## Search over biaxial strain in the (100) plane for a target volume per atom in NbAs (I4_1md)

At what biaxial strain in the (100) plane does the volume per atom of NbAs (I4_1md) come to 17.34 Å³, within 0.05 Å³? To answer this, we carried out SOGGA11 calculations with VASP 6.6.1. The setting can take only the values -2.4, -1.2, 0, +1.2 and +2.4 %, and no other values were available for the calculations.

The search begins at 0 %, with a result of 17.76 Å³. Our value is too high. We know that stretching a crystal usually gives it more volume, so the next setting to try is -1.2 %, and it yields 17.53 Å³. Fitting a straight line to the last two points gives an estimate of about -2.2 %. The next run is at the nearest available setting, -2.4 %, and gives 17.31 Å³. This value is close enough to the target of 17.34 Å³, and no further runs are needed.

Each run mentioned in the text appears in the table below, arranged in the order of calculation.

| strain (%) | volume per atom (Å³) |
|---|---|
| 0 | 17.76 |
| -1.2 | 17.53 |
| -2.4 | 17.31 |